**Pressure as a control parameter for the band gap of MgGeO3 (R-3)**

This section determines which pressure brings the band gap of MgGeO3 (R-3) to 4.105 eV within 0.030 eV, using PBEsol in VASP. Calculations are available only at 0, 4, 8 and 12 GPa.

The first run, at 0 GPa, gives 3.916 eV.

A value that is too low at the extreme setting of the range leaves only one direction open. The search continued with 8 GPa and obtained 4.310 eV.

From a linear estimate through the last two points, the target lies at about 3.8 GPa. The next run therefore uses 4 GPa and gives 4.120 eV.

This meets the target 4.105 eV within the tolerance, and no further run is needed.

All runs described in this section are collected in the following table, in the order in which they were performed.

| pressure (GPa) | band gap (eV) |
|---|---|
| 0 | 3.916 |
| 8 | 4.310 |
| 4 | 4.120 |